The question was which of 14 films with (11-20) faces had a surface energy of 1.07 J/m², within 0.09 J/m². We calculated the surface energy one candidate at a time, with PET-OMAD-S in UPET. The table below gave the mean nearest-neighbour distance for every candidate, taken from earlier calculations.

| candidate | crystal structure | film | mean nearest-neighbour distance (Å) |
|---|---|---|---|
| Cs2GeCS(11-20) | P-6m2 | 3.6 Å | 2.718 |
| ZnCd2Hg2Te5(11-20) | R3m | 6.9 Å | 2.720 |
| CaMgTe2(11-20) | P3m1 | 7.1 Å | 2.803 |
| Zn3Se2S(11-20) | P3m1 | 8.0 Å | 2.332 |
| CaLiAlF6(11-20) | P312 | 7.5 Å | 1.823 |
| HfWN2(11-20) | P-6m2 | 3.7 Å | 2.028 |
| AlGa3InP5(11-20) | R3m | 5.9 Å | 2.353 |
| V2C(11-20) | CdI2 type | 4.3 Å | 1.943 |
| Al4GaAs2P3(11-20) | R3m | 7.9 Å | 2.365 |
| Al(11-20) | hcp | 10.0 Å | 2.754 |
| Cd4SeS3(11-20) | P3m1 | 10.6 Å | 2.498 |
| PdTe(11-20) | NiAs type | 12.5 Å | 2.714 |
| MgSnN2(11-20) | P-6m2 | 3.7 Å | 2.087 |
| MoP(11-20) | WC type | 6.5 Å | 2.398 |

We relied on a trend from earlier results for films with (11-20) faces: a larger mean nearest-neighbour distance mostly came with a lower surface energy. The first candidate was HfWN2(11-20), and its surface energy came out as 1.41 J/m². That was too high, so the next crystal had a larger mean nearest-neighbour distance. It was Zn3Se2S(11-20), with 2.332 Å, and it gave 0.40 J/m². Going by a straight line through the two latest results, we wanted a mean nearest-neighbour distance near 2.130 Å. That pointed to MgSnN2(11-20), with 2.087 Å, which gave 1.13 J/m². So this crystal was the one, and the search ended.